Which of 9 crystals that contain carbon has a Debye temperature of 826 K, within 10 K? The Debye temperature is calculated with PBEsol in the unnamed code, one candidate at a time. Previously calculated values of volume per atom are as follows.

| candidate | volume per atom (Å³) |
|---|---|
| ZrHf2C2N (P-3m1) | 12.159 |
| V3CN2 (Amm2) | 9.213 |
| ZrWC (P3m1) | 14.111 |
| NbAlCO (P3m1) | 12.421 |
| Ti2VC2N (I4mm) | 9.299 |
| VWC (I-4m2) | 11.623 |
| Ge2CO6 (C2) | 11.133 |
| Ta2WMoC4 (Amm2) | 10.751 |
| NbAlWC (P6_3mc) | 13.653 |

Earlier results for crystals that contain carbon show that a larger volume per atom mostly comes with a lower Debye temperature. This trend guides the choice of candidates.

The calculation for Ge2CO6, chosen first, gives a Debye temperature of 457 K.

Since the value falls short of the target, a crystal with a smaller volume per atom is chosen next. This is V3CN2, at 9.213 Å³, which gives 828 K.

The search ends here, since this crystal meets the target within the tolerance.